We want to find, among 16 crystals that contain palladium, a crystal whose density is 14.589 g/cm³, allowing 0.200 g/cm³. The density is calculated for one candidate after another with EAM in LAMMPS. The table below lists the known mean atomic mass of each candidate.

```
candidate	mean atomic mass (u)
PdPt (I4_1/amd)	150.8
Ni3Pd (C2/m)	70.6
Ni4Pd (R-3m)	68.2
Pd3Pt (Cu3Au type)	128.6
Fe4Pd3 (R-3m)	77.5
Fe3NiPdPt (Pmm2)	88.0
Ni2PdPt (P4/mmm)	104.7
Co3Pd (Imm2)	70.8
TiAgPd2 (Pmmn)	92.1
NiPd2Pt (R3m)	116.7
Ni3Pd (I4/mmm)	70.6
CoNi4Pd2Pt (P4mm)	87.7
Co3PdPt3 (R3)	124.1
Co4AgPd3 (R-3m)	82.9
Fe2PdPt (P4/mmm)	103.3
NiAgAuPd (Cm)	117.5
```

Earlier results for crystals that contain palladium show that those with a higher mean atomic mass mostly have a higher density, and this guides the choice. First we calculate Ni3Pd (C2/m) and obtain 9.760 g/cm³. We are below the target, so we move to a higher mean atomic mass and take NiAgAuPd (117.5 u). The result is 12.959 g/cm³. Treating the last two results as lying on a straight line, we expect the target near a mean atomic mass of 141.4 u. We take PdPt, whose mean atomic mass of 150.8 u is closest, and get 17.003 g/cm³. The straight line through the two most recent results meets the target at a mean atomic mass near 130.9 u. So Pd3Pt is next, at 128.6 u, and it gives 14.598 g/cm³. This is the crystal we were looking for, and the search ends here.